Mean nearest-neighbour distance of Si11Sn (C222) as a function of biaxial strain in the (001) plane

We want to know the biaxial strain in the (001) plane at which Si11Sn (C222) has a mean nearest-neighbour distance of 2.5755 Å, to within 0.0010 Å. The runs below were done with GFN1-xTB in tblite 0.8.0. Calculations are available only at the following settings: -1.5, -0.75, 0, +0.75 and +1.5 %.

The search begins with a run at -0.75 %. The result is 2.5577 Å. Given that the value is too low and that stretching a crystal usually moves its atoms apart, the appropriate next setting is +0.75 %. It yields 2.5693 Å. From a linear estimate based on the last two runs, the target should lie at about +1.55 %. Running at +1.5 %, the closest available setting, gives 2.5755 Å. This is within the tolerance, so the search stops here.